# Finding the share of P replaced by N that gives GaP (R-3m) a wanted density

This section searches for the share of P replaced by N that brings the density of GaP (R-3m) to 5.5 g/cm³, within 0.1 g/cm³. All runs use MACE-MPA-0 in MACE 0.3.16. For this question, the available settings are 0, 16.7, 83.3 and 100 %, and we cannot compute any values in between.

The first run, at 0 %, gives 4.0 g/cm³.

I start at one end of the range, and the result falls short. This leaves settings on one side only. With 16.7 %, the value becomes 4.3 g/cm³.

From a linear estimate based on the last two runs, we expect the target near 84 %. We run at 83.3 %, the closest available setting, and obtain 5.2 g/cm³.

The last step goes in the right direction but not far enough, so we move on to 100 %. This gives 5.5 g/cm³.

The result falls within the tolerance, so no further run is needed.